## Finding a crystal with a target longitudinal speed of sound among crystals of space group Pmmm that contain boron

This section describes a search among 9 crystals of space group Pmmm that contain boron for a longitudinal speed of sound of 8.04 km/s, within a tolerance of 0.10 km/s. Each candidate was calculated in turn with PBEsol as implemented in VASP 6.6.1.

The mean atomic mass of every candidate is known in advance and is listed below.

| candidate | mean atomic mass (u) |
|---|---|
| YScB4 | 29.52 |
| HfTiB4 | 44.93 |
| YZrB4 | 37.23 |
| HfAlB4 | 41.45 |
| MgTiB4 | 19.24 |
| ScHfB4 | 44.45 |
| HfNbB4 | 52.44 |
| MgScB4 | 18.75 |
| HfTaB4 | 67.11 |

In earlier results for crystals of space group Pmmm that contain boron, the mean atomic mass and the longitudinal speed of sound mostly move in opposite directions, so that a higher mean atomic mass goes with a lower longitudinal speed of sound. We use this to pick candidates. Starting with ScHfB4, we obtain a longitudinal speed of sound of 8.50 km/s. Too high a value calls for a higher mean atomic mass. The next candidate is HfNbB4, at 52.44 u, and it gives 8.07 km/s. This crystal therefore meets the requirement, and no further candidates need to be calculated.